Which of 9 films with (010) faces has an ionisation energy of 6.585 eV, within 0.080 eV? We answer this by calculating the ionisation energy of one candidate after another with optB86b-vdW in VASP. Prior to these calculations, the structures were relaxed with PBEsol. Earlier calculations provide the band gap of each candidate, listed as follows.

| candidate | crystal structure | film | band gap (eV) |
|---|---|---|---|
| MgZnO2(010) | Pmc2_1 | 16.8 Å | 1.69 |
| Ga3InN4(010) | Cm | 4.9 Å | 0.84 |
| CsPbBr3(010) | Pnma | 9.1 Å | 3.18 |
| Ge2SiN4(010) | P2_1/m | 7.6 Å | 0.93 |
| Mg2SnS3(010) | Immm | 8.2 Å | 1.06 |
| Mg2SeS(010) | Pmmn | 16.0 Å | 2.00 |
| CsHClF(010) | Ima2 | 10.3 Å | 4.83 |
| GeSnTe2(010) | Cm | 8.6 Å | 0.45 |
| BaCSNCl(010) | P2_1/m | 4.6 Å | 4.13 |

Earlier results for films with (010) faces show that those with a larger band gap mostly have a higher ionisation energy. This guides the choice of candidates.

We start with Ga3InN4(010), which gives 5.622 eV.

Being below the target, the result calls for a larger band gap. The next candidate, CsPbBr3(010) at 3.18 eV, gives 6.009 eV.

The value is too low. We therefore turn to BaCSNCl(010), whose band gap is larger at 4.13 eV, and obtain 6.558 eV.

With a result matching 6.585 eV, this crystal is the one sought, identified after three runs.